The aim here is to find the biaxial strain in the (0001) plane that gives WSiC2 (P3m1) a Fermi velocity of 4.57 ×10⁵ m/s, within 0.01 ×10⁵ m/s. All runs use PBEsol+SOC, in GPAW 26.7.0. These calculations start from structures relaxed with PBEsol. The available runs are limited to 0, +0.75, +1.5 and +2.25 %.

The first setting is 0 %. It gives 4.62 ×10⁵ m/s.

Too high a result at the end of the range leaves only one direction open. The first run gave such a result. The next run therefore uses +1.5 %. It yields 4.57 ×10⁵ m/s.

That is within the tolerance, so no further run is needed.